**Search over the pressure for a target density of GeSb2Se4 (I-4m2)**

The question addressed here was at which pressure the density of GeSb2Se4 (I-4m2) would equal 6.06 g/cm³ to within 0.01 g/cm³. It was answered with PBEsol calculations in the unnamed plane-wave code. The grid of settings comprised 0, 0.5, 1 and 1.5 GPa only.

At 0 GPa, the initial calculation yielded 5.91 g/cm³. Because pressure raises the density, and the result up to that point was too low, 1 GPa was chosen next. It gave 6.01 g/cm³.

According to a linear estimate based on the last two runs, the target lay at about 1.50 GPa. The next run was therefore made at 1.5 GPa, giving 6.05 g/cm³. With this result inside the tolerance, the search ended.

For reference, the runs were collected in the table below, arranged in the sequence in which they were made.

| pressure (GPa) | density (g/cm³) |
|---|---|
| 0 | 5.91 |
| 1 | 6.01 |
| 1.5 | 6.05 |